**Search over the biaxial strain in the (11-20) plane for a target strain normal to the plane of LiTaO3 (R3c)**

We searched for the biaxial strain in the (11-20) plane that brought the strain normal to the plane of LiTaO3 (R3c) to 1.11 %, within 0.10 %, using PBEsol calculations performed with VASP 6.6.1. The grid of settings comprised -2.4, -1.2, +1.2 and +2.4 % only.

The search began at −2.4 %, where the value was 1.40 %.

The result was too high. It is known that a crystal that is stretched in a plane usually gets thinner across it. The search therefore moved to +1.2 %, and this run gave −0.70 %.

With the target between the values obtained at −2.4 % and +1.2 %, a run at the intermediate setting −1.2 % was performed, yielding 0.71 %.

Although the target of 1.11 % fell between the results of the adjacent settings −2.4 % and −1.2 %, neither was within the tolerance. The nearest result was 1.40 %, obtained with −2.4 %. Interpolating linearly gave an estimate of about −1.9 % for the target.

In the order of execution, the runs described in this section were as follows.

\begin{tabular}{lr}
\hline
strain (\%) & normal strain (\%) \\
\hline
-2.4 & 1.40 \\
1.2 & -0.70 \\
-1.2 & 0.71 \\
\hline
\end{tabular}